Which of these 12 crystals of space group R-3c has an effective hole mass of 0.529 mₑ, within 0.040 mₑ? We find out by calculating effective hole mass for one candidate after another with PBEsol in GPAW. Here is the band gap of each candidate, from earlier calculations:

```
candidate  band gap (eV)
CaCS3                1.3
ScBO3                4.3
TiZnO3               2.4
LuBSe3               1.5
LuScO3               2.9
TlPbBr3              2.2
LuBO3                5.0
ScInO3               1.9
Ga2S3                0.5
AlBO3                5.8
LuYO3                3.0
YAlS3                1.3
```

So to pick the next candidate, we lean on what earlier results show for crystals of space group R-3c: those with a larger band gap mostly have a larger effective hole mass.

We start with ScBO3, and its effective hole mass comes out at 1.638 mₑ.

Too high. Next is Ga2S3, whose band gap is smaller at 0.5 eV, and it gives 0.550 mₑ.

So the search stops here: this crystal is the one, found after two runs.